### Which share of Hg replaced by Pb gives HgSe (zinc blende) the desired mean nearest-neighbour distance

We seek the share of Hg replaced by Pb that brings the mean nearest-neighbour distance of HgSe (zinc blende) to 2.6833 Å. The tolerance is 0.0090 Å. Calculations use PET-OMAD-S in UPET. Calculations are available only at 0, 25, 50, 75 and 100 %.

We start at 100 %. This gives 2.9298 Å. The search began at an end of the available settings. That result exceeds the target. The next candidate is 50 %, on the only side left. It yields 2.7382 Å. Drawing a straight line through the last two results points to about 36 %. At the nearest setting, 25 %, the result is 2.7004 Å. The last step went the right way but not far enough. The next run, at 0 %, gives 2.6557 Å. Results for 0 % and 25 % enclose the target of 2.6833 Å. These settings are neighbours, and both miss the tolerance. The best result is 2.7004 Å, for 25 %. Interpolating linearly gives an estimate of about 15 %.